Searching among crystals of space group Pm-3m for a set value of maximum zone-centre phonon frequency without LO shift

We look for a crystal among 11 crystals of space group Pm-3m whose maximum zone-centre phonon frequency without LO shift is 81 cm⁻¹, to within 20 cm⁻¹. Each candidate is calculated in turn, using PBE in GPAW. The known mean atomic mass of each candidate is given in the following table.

| candidate | mean atomic mass (u) |
|---|---|
| Sc3AlC | 34.77 |
| Ba3SbN | 109.55 |
| Ag4I3Cl | 105.95 |
| Sc3AlGe | 46.90 |
| Sr3SbN | 79.73 |
| LaB6 | 29.11 |
| Sc3CdC | 51.86 |
| Cu4Br3Cl | 66.17 |
| Pb4Se3S | 137.22 |
| Rb4Br3Cl | 77.13 |
| Sc3AlSi | 37.99 |

The choice of candidates follows a trend seen in earlier results for crystals of space group Pm-3m. In these, a higher mean atomic mass usually comes with a lower maximum zone-centre phonon frequency without LO shift.

The search begins with LaB6, which gives a maximum zone-centre phonon frequency without LO shift of 1259 cm⁻¹.

The target is lower than this result. A candidate with a higher mean atomic mass is therefore chosen. Pb4Se3S, at 137.22 u, gives 87 cm⁻¹.

The tolerance is met by this crystal. The search took two runs in total.